### The density of Cu2HgSiS4 (I-42m) as a function of pressure

Calculations with HSE06 in VASP are used to find the pressure at which the density of Cu2HgSiS4 (I-42m) comes to 5.502 g/cm³, to within 0.020 g/cm³. Calculations are available only at 0, 2, 4, 6 and 8 GPa.

A first calculation at 0 GPa yields 5.150 g/cm³. The value obtained so far is too low. Since pressure raises the density, the next setting is 4 GPa, which gives 5.405 g/cm³.

On a linear estimate from the last two points, the target would be met at about 5.5 GPa. A run at 6 GPa, the nearest setting available, gives 5.512 g/cm³. The result meets the target of 5.502 g/cm³ within the tolerance, so the search stops after three runs.